Search for a target mean nearest-neighbour distance among crystals that contain tungsten

The search seeks, among 12 crystals that contain tungsten, one with a mean nearest-neighbour distance of 2.594 Å to within 0.010 Å, calculating each candidate in turn with rev-vdW-DF2 in Quantum ESPRESSO. The candidates, with their known mean atomic mass:

```
candidate          mean atomic mass (u)
WCl6 (Im-3m)                      56.65
W4Mo (R-3m)                      166.26
Re3WTe7S (Pm)                    138.98
TaNbW2Se8 (Pmm2)                 106.11
W4Te5S3 (Pm)                     122.46
WTeS (R3m)                       114.50
W2Te3Se (P3m1)                   138.24
TaWTe3S (P3m1)                   129.94
ReWS4 (P-6m2)                     83.05
TaWTe2Se2 (P-6m2)                129.66
NbW2MoTe8 (Pmm2)                 131.44
Nb2ReWS8 (Pmm2)                   67.70
```

For crystals that contain tungsten, earlier results indicate that the mean nearest-neighbour distance mostly rises with the mean atomic mass: a higher mean atomic mass usually means a larger mean nearest-neighbour distance. This informs the selection.

1. Starting with W2Te3Se, the result is 2.681 Å.
2. The value is too high. W4Te5S3 is calculated next, because its mean atomic mass of 122.46 u is lower. The result is 2.587 Å.

W4Te5S3 meets the target of 2.594 Å with 2.587 Å, after two runs.